Goal: among 9 crystals with the zinc-blende structure, find one with an effective hole mass of 0.275 mₑ (tolerance 0.008 mₑ). Each candidate is calculated separately in VASP at the PBE+D4 level.

Each candidate already has a calculated minimum direct gap. These are:

| candidate | minimum direct gap (eV) |
|---|---|
| AlAs | 2.0 |
| BAs | 3.3 |
| BeS | 5.6 |
| InP | 0.6 |
| ZnTe | 1.3 |
| AlP | 3.4 |
| BeTe | 3.6 |
| BP | 3.4 |
| CdTe | 0.7 |

Earlier results for crystals with the zinc-blende structure show that those with a larger minimum direct gap mostly have a larger effective hole mass. This guides the choice.

Starting with InP, the effective hole mass comes out at 0.122 mₑ.

The result lies below the target. The next candidate therefore has a larger minimum direct gap: BAs, at 3.3 eV, which gives 0.233 mₑ.

The result is below target. Next comes BeTe, whose minimum direct gap is larger at 3.6 eV, and it gives 0.278 mₑ.

This crystal fits the target, and the search ends after three runs.